We search for the biaxial strain in the (0001) plane that sets the volume per atom of SiGe9 (R3m) to 22.05 Å³ within 0.09 Å³. Each run uses LDA in Quantum ESPRESSO. Calculations are available only at -1.2, 0, +1.2 and +2.4 %.

We begin with +2.4 %, which gives 22.73 Å³. The current result is too high. It is known that stretching a crystal usually gives it more volume. This points to 0 %, which yields 21.88 Å³. The target lies between the results at 0 % and +2.4 %, so the next run is at +1.2 %, between the two. It gives 22.31 Å³. Between 0 % and +1.2 %, two neighbouring settings, the result passes the target of 22.05 Å³. Both results lie outside the tolerance. With 21.88 Å³, 0 % is the closer of the two. The target would be reached at roughly +0.5 % on a straight line.